**Determination of the thickness of a film with (110) faces at which YPO4 (I4_1/amd) attains a specified electron affinity**

The aim is an electron affinity of 3.008 eV (tolerance 0.020 eV) for YPO4 (I4_1/amd), to be reached by adjusting the thickness of a film with (110) faces. All runs are carried out with CP2K at the LDA level. No settings other than 4.9, 7.3, 9.7 and 12.2 Å are available for runs.

Starting at 4.9 Å, the calculation yields 3.240 eV. The first run was made at an extreme of the available settings, and the value obtained was too high. Only the settings on one side therefore remain, and 9.7 Å is taken next. It gives 2.921 eV. The results at 4.9 Å and 9.7 Å bracket the target. The next run, at 7.3 Å, yields 3.013 eV. The tolerance is met, and no further runs are needed. In all, three runs were made.

All runs are summarised in the following table, in chronological order.

\begin{tabular}{lr}
\hline
thickness (Å) & electron affinity (eV) \\
\hline
4.9 & 3.240 \\
9.7 & 2.921 \\
7.3 & 3.013 \\
\hline
\end{tabular}